### Finding the pressure that gives Zr2HfNb2N5 (I4mm) the wanted density

Question for this entry: at which pressure does the density of Zr2HfNb2N5 (I4mm) come to 9.33 g/cm³ (within 0.03 g/cm³)? I answer it with PBEsol runs in VASP 6.6.1. My runs have to be done at one of 0, 5, 10 and 20 GPa.

The first run, at 0 GPa, gives 9.16 g/cm³. So far the result is too low. I know that pressure raises the density, so the next setting to try was 5 GPa. It gave 9.31 g/cm³. Close enough to 9.33 g/cm³. Search done.